Screening of crystals of four elements for a target maximum zone-centre phonon frequency without LO shift

The search concerned 11 crystals of four elements. A maximum zone-centre phonon frequency without LO shift of 151 cm⁻¹, with a tolerance of 20 cm⁻¹, was to be found, and the candidates were calculated one at a time at the LDA level with the unnamed plane-wave code.

The bulk modulus of each candidate is known from earlier calculations and is listed below.

| candidate | bulk modulus (GPa) |
|---|---|
| SrBiClO2 (Cmcm) | 53 |
| ZnCo6GeC2 (P4/mmm) | 272 |
| MnAlNiIr (Pmmm) | 225 |
| CsPbBr2Cl (P4/mmm) | 27 |
| LaYAl2O6 (P4/mmm) | 226 |
| Mg8SiGe2Sn (I4/mmm) | 54 |
| ZrTi2VSi4 (Pmmm) | 152 |
| HfSnPb2O6 (C2/m) | 179 |
| CaCoNiSi2 (I-4m2) | 127 |
| Mg2HgSeS2 (Cm) | 59 |
| Cu3Au4PdSn4 (C2/m) | 126 |

In earlier results for crystals of four elements, candidates with a higher bulk modulus mostly showed a higher maximum zone-centre phonon frequency without LO shift as well. The search is directed accordingly.

1. For Mg8SiGe2Sn, calculated first, the result was 325 cm⁻¹.
2. A result above the target was obtained, so CsPbBr2Cl was selected, having a lower bulk modulus of 27 GPa. The calculation gave 153 cm⁻¹.

This crystal meets the tolerance and is recorded as the result of the search, which required two runs.